Target lattice parameter b of ZrCl4 (P2/c): search over the pressure

At which pressure does ZrCl4 (P2/c) reach a lattice parameter b of 7.18 Å, within 0.06 Å? This is answered with r2SCAN+D3(BJ) calculations in VASP 6.6.1. Only the settings 0, 2, 4 and 8 GPa are available for calculation.

Starting at 0 GPa, the result is 7.35 Å. The last result was too high. The relevant physical fact is that pressure usually shortens the lattice parameters. Accordingly, 4 GPa was chosen next. This run gave 6.90 Å. Drawing a straight line through the last two runs gives about 1.5 GPa. At 2 GPa, the nearest available setting, the result is 7.06 Å. The settings 0 GPa and 2 GPa are neighbours among those available. The target of 7.18 Å lies between their results. Neither result is within the tolerance. The closer one comes from 2 GPa, with 7.06 Å. A straight line between the two results reaches the target at about 1.2 GPa.